### Biaxial strain in the (001) plane needed for a given volume per atom in SrCaAl4Si4 (P2/m)

For SrCaAl4Si4 (P2/m), the biaxial strain in the (001) plane is sought at which the volume per atom comes to 21.31 Å³ (within 0.04 Å³). The runs use MACE-MPA-0 in MACE 0.3.16. Runs are possible only at the following settings: -3, -2, -1 and 0 %.

Starting at -3 %, the result is 21.06 Å³.

-2 % is chosen next, because the value is too low and stretching a crystal usually gives it more volume. It gives 21.32 Å³. The target 21.31 Å³ is met within the tolerance, and the search ends.